## Matching a target density within crystals that contain oxygen

Which of 13 crystals that contain oxygen has a density of 5.791 g/cm³, within 0.100 g/cm³? The density is calculated for one candidate at a time with vdW-DF-cx in SIESTA 5.4.2.

The mean atomic mass of each candidate is already known and is listed below:

```
candidate  structure  mean atomic mass (u)
Ta2MoO8         Cmmm                  53.3
ZrSiO4          Cmmm                  30.6
NaNbO3           R3c                  32.8
CrFeO3           R3c                  31.2
SrCaTa2O6     P4/mmm                  58.6
Mn3TlAuO8         Cm                  53.4
ScFeBi2O6       C2/m                  61.5
AlInO3           R32                  38.0
LaAl2BiO6      I-42m                  49.8
Li2ZrO3         C2/c                  25.5
MgGeO2          P4mm                  32.2
KLiNb2O6          R3                  32.8
ZrTiO4         I-4m2                  33.8
```

The choice is guided by a trend seen in earlier results for crystals that contain oxygen: those with a higher mean atomic mass mostly show a higher density.

The first candidate is KLiNb2O6, with a density of 4.417 g/cm³. Since the value is too low, the search turns to a higher mean atomic mass, choosing AlInO3 (38.0 u). It gives 5.818 g/cm³. Since the value is within the tolerance, this crystal is the answer, and no further crystals need to be checked.